### Search over strain along [111] under uniaxial stress for a target band gap of ZnGa2O4 (spinel)

We look for the strain along [111] under uniaxial stress that brings the band gap of ZnGa2O4 (spinel) to 2.351 eV, to within 0.010 eV, with PBEsol calculations run in Quantum ESPRESSO. You can run the calculation at 0, +1.2, +2.4 and +3.6 %, but at no other setting.

The first run, at 0 %, gives 2.515 eV. The first run used an end setting of the range and its result was too high, so only settings on one side remain. The next is +1.2 %, which gives 2.430 eV. From a straight line through the last two points, the target lies at about +2.3 %. At +2.4 %, the nearest available setting, the run gives 2.355 eV. The result is close enough to 2.351 eV, and the search ends here.